The minimum direct gap of crystals of two elements: selection of a crystal with the wanted value

Which of 16 crystals of two elements has a minimum direct gap of 2.65 eV, within 0.20 eV? Candidates are calculated one after another with r2SCAN in GPAW. Relaxation of the crystal structures had been carried out with PBEsol in advance. Each candidate is listed below together with its known mean atomic mass.

```
candidate	structure	mean atomic mass (u)
ZnS	zinc blende	48.7
SiGe7	P3m1	67.1
CO2	P4_12_12	14.7
RbCl	rock salt	60.5
WO3	P6/mmm	58.0
SnO2	P4_2/mnm	50.2
CuH	wurtzite	32.3
CdSe	wurtzite	95.7
SiC7	P3m1	14.0
RbH	rock salt	43.2
ZrO2	fluorite	41.1
SiO2	C222_1	20.0
CaCl2	fluorite	37.0
ZrO2	rutile	41.1
Al2Ru	Fddd	51.7
TeO3	R-3c	43.9
```

The choice is guided by a trend seen in earlier results for crystals of two elements: as the mean atomic mass rises, the minimum direct gap mostly falls.

1. The search starts with SiO2, for which 6.29 eV is obtained.
2. Too high. A higher mean atomic mass is chosen next, that of WO3 (58.0 u), which yields 1.73 eV.
3. From a straight line through the two latest results, a mean atomic mass of about 50.3 u is expected. Of the remaining crystals, SnO2 (50.2 u) is nearest, giving 1.70 eV.
4. SnO2 does not follow the rule of thumb, as its result moved away from the target. The mean atomic mass thus does not account for everything, and the search is continued. Since the value is too low, ZrO2 (fluorite) is calculated next for its lower mean atomic mass of 41.1 u. The result is 4.35 eV.
5. A straight line through the last two points meets the target at a mean atomic mass of about 46.9 u. The nearest remaining crystal is ZnS (48.7 u), which gives 2.79 eV.

The crystal sought is thus identified after five runs.